It was to be found which of 10 crystals that contain germanium reaches a Young's modulus of 34.0 GPa, within 8.0 GPa. For this, the candidates were calculated one at a time with SevenNet-l3i5, using SevenNet. From earlier calculations, the following values of volume per atom are available for the candidates:

| candidate | volume per atom (Å³) |
|---|---|
| Ba2HfGeO6 (P4/mmm) | 13.8 |
| ScTaSiGe (Pmc2_1) | 17.0 |
| Zr3GeO8 (Immm) | 12.4 |
| HfGe3Sn4 (P3m1) | 29.9 |
| Hf3Co2Ge3 (Cmcm) | 16.2 |
| VCd2Ge (P4/mmm) | 18.5 |
| Sc2SiGeO7 (Cm) | 12.3 |
| Ti2GeO6 (C2) | 18.4 |
| Hf2GeSnO8 (P2) | 11.6 |
| Hf2Co4Si3Ge (Amm2) | 13.7 |

For crystals that contain germanium, a larger volume per atom has been found in earlier results to go mostly with a lower Young's modulus. The choice was guided by this.

The first candidate taken was Hf2GeSnO8, and its Young's modulus came out as 188.9 GPa. The result exceeded the target, and VCd2Ge, whose volume per atom was 18.5 Å³, was chosen for its larger volume per atom. It gave 28.6 GPa. The target of 34.0 GPa is met within the tolerance, so this crystal is the one that was sought.